For SiGe3 (P3m1), the biaxial strain in the (0001) plane is sought that gives a mean nearest-neighbour distance of 2.4477 Å, with a tolerance of 0.0010 Å. All runs use MACE-MPA-0 in MACE 0.3.16. The protocol allows calculations at -1.5, -0.75, 0, +0.75 and +1.5 % and at no intermediate or further settings.

An initial run at 0 % returns 2.4387 Å. At this stage the result is too low, and stretching a crystal usually moves its atoms apart. Setting +0.75 % is therefore run next. It gives 2.4452 Å. Not far enough yet. The next setting, +1.5 %, lies further in the same direction and returns 2.4517 Å. At this point the search stops without success. The results for the adjacent settings +0.75 % and +1.5 % lie on either side of the target of 2.4477 Å, but neither is within the tolerance. Setting +0.75 % is the closer, with 2.4452 Å. Drawing a straight line between the two results gives about +1.04 % for the target.